One candidate at a time, the work function of 8 films with (010) faces that contain selenium is calculated with PBE in Quantum ESPRESSO until one comes to 5.131 eV, within 0.040 eV.

The mean nearest-neighbour distance of each candidate is known from previous calculations:

```
candidate,crystal structure,film,mean nearest-neighbour distance (Å)
Ta2Se2O3(010),–,"13 Å, Se at the surface",2.11
Ge3Pb3Se2O10(010),–,"10 Å, Se at the surface",2.04
CoAuSe4(010),P2_1/c,6.0 Å,2.42
Si3Sn3Se2O10(010),–,"10 Å, Se at the surface",1.91
Pb3TeSe2(010),C2/m,6.7 Å,3.07
PdSe2(010),Pa-3,6.3 Å,2.49
Ti3Sn3Se2O10(010),–,"10 Å, Se at the surface",2.07
Sn2SeO3(010),–,"12 Å, Se at the surface",2.13
```

In earlier results for films with (010) faces that contain selenium, the work function is mostly smaller when the mean nearest-neighbour distance is larger. This is used to choose the next candidate.

The first candidate is Ti3Sn3Se2O10(010), with a calculated work function of 5.513 eV. Since the value is above the target, a candidate with a larger mean nearest-neighbour distance follows: CoAuSe4(010), at 2.42 Å. Result: 5.093 eV. This crystal meets the criterion, so no further candidates are checked.